Using MACE-MPA-0 in MACE, the maximum zone-centre phonon frequency without LO shift is calculated for candidates from 13 crystals of space group I4mm in turn until one lies within 20 cm⁻¹ of 240 cm⁻¹.

For each candidate, the mean nearest-neighbour distance from earlier calculations is given below.

```
candidate   mean nearest-neighbour distance (Å)
ZrTiMoN3                                   2.11
Ta2VSiC2                                   2.19
NiPt3Si4                                   2.40
Hg5Te2SeS2                                 2.80
SrCaMoO4                                   2.11
TaSbO5                                     1.91
HfTiMoN3                                   2.12
TaVSe5                                     2.38
AlCuAg                                     2.61
BaSrRuO4                                   2.19
LaYMgO4                                    2.09
Ba3TaRhO7                                  2.20
MnFeCo                                     2.47
```

The candidates are crystals of space group I4mm. For such crystals of space group I4mm, earlier results link a larger mean nearest-neighbour distance with a lower maximum zone-centre phonon frequency without LO shift in most cases. The choice relies on this link. For the first candidate, ZrTiMoN3, the maximum zone-centre phonon frequency without LO shift comes out as 545 cm⁻¹. To bring the value down, NiPt3Si4 is calculated next, with a larger mean nearest-neighbour distance of 2.40 Å. It yields 372 cm⁻¹. Joining the two most recent results by a straight line indicates a mean nearest-neighbour distance of about 2.62 Å. Among those left, AlCuAg (2.61 Å) lies nearest and gives 230 cm⁻¹. The value falls inside the tolerance. This is the crystal the search was for.